We set out to find which pressure gives SrCdF4 (R-3m) a band gap of 4.42 eV, within 0.02 eV, by calculating with RPBE in Quantum ESPRESSO 7.5. The crystal structures had already been relaxed with PBEsol before these calculations were made. The calculations can only be run at a fixed set of settings, however: 0, 4, 8 and 12 GPa.

At 12 GPa, the starting point, the result is 4.89 eV. The search began at an extreme setting, and the result came out too high. That leaves settings on one side only. Trying 4 GPa next gives 4.60 eV. If the last two results are joined by a straight line, the target lies at about -1.0 GPa. The nearest setting available, 0 GPa, gives 4.42 eV. Close enough to the target of 4.42 eV, that result ends the search.